Which of these 10 crystals that contain bismuth has a mean nearest-neighbour distance of 2.4837 Å, give or take 0.0300 Å? We work through them one by one with SevenNet-0 runs in SevenNet 0.13.0.

Known mean atomic mass values for the candidates:

| candidate | mean atomic mass (u) |
|---|---|
| Gd2AuBi4 (P-4m2) | 192.48 |
| KBiO3 (R-3c) | 59.21 |
| Pd3Bi2S2 (C2/m) | 114.48 |
| Ba2ScBiO6 (P4/mmm) | 62.46 |
| Fe2BiSbO6 (Cm) | 53.84 |
| Ca3BiN (Pm-3m) | 68.64 |
| VPb2BiO6 (P4/mmm) | 77.03 |
| AuBiTe2 (P3m1) | 165.29 |
| Bi2O3 (P-3m1) | 93.19 |
| CrIrBi2O6 (P4mm) | 75.82 |

Earlier work on crystals that contain bismuth suggests a rule of thumb: where the mean atomic mass is higher, the mean nearest-neighbour distance is mostly larger too. We follow it here.

1. We started with KBiO3. Its mean nearest-neighbour distance comes out at 2.2654 Å.
2. Below target. Next is Bi2O3, with a higher mean atomic mass (93.19 u). Result: 2.4149 Å.
3. Drawing a straight line through the two latest points suggests a mean atomic mass near 108.83 u. So next is Pd3Bi2S2 (114.48 u): 2.4698 Å.

So this crystal is the one the search was after. Done after three runs.